To find which of 8 films with (11-20) faces that contain carbon has an electron affinity of 4.48 eV within 0.06 eV, calculations with LDA in SIESTA 5.4.2 were carried out candidate by candidate. The crystal structures had previously been relaxed with PBEsol. The candidates are listed below together with their band gap, as determined in earlier calculations.

| candidate | crystal structure | film | band gap (eV) |
|---|---|---|---|
| HfSiC2(11-20) | R3m | 6.6 Å | 0.761 |
| Si3SnC4(11-20) | P3m1 | 8.0 Å | 0.233 |
| TiSiC2(11-20) | R3m | 7.9 Å | 0.638 |
| Si5Ge4C(11-20) | R3m | 3.8 Å | 0.593 |
| AlInTeC(11-20) | R3m | 7.7 Å | 0.985 |
| Cs4CuRhC4(11-20) | P-3m1 | 8.4 Å | 0.758 |
| Si3Ge2C(11-20) | P3m1 | 3.6 Å | 0.530 |
| Al2TeC(11-20) | R3m | 7.2 Å | 0.758 |

Earlier results for films with (11-20) faces that contain carbon show that those with a larger band gap mostly have a smaller electron affinity. This relation was used to guide the choice of candidates. First, Cs4CuRhC4(11-20) was calculated, yielding an electron affinity of 0.94 eV. As the value fell short of the target, Si3SnC4(11-20), whose band gap is smaller at 0.233 eV, was calculated next and gave 4.87 eV. Too high a result led to the choice of a crystal with a larger band gap, namely Si3Ge2C(11-20) (0.530 eV), which yielded 4.49 eV. With this, the sought crystal was found after three runs in total.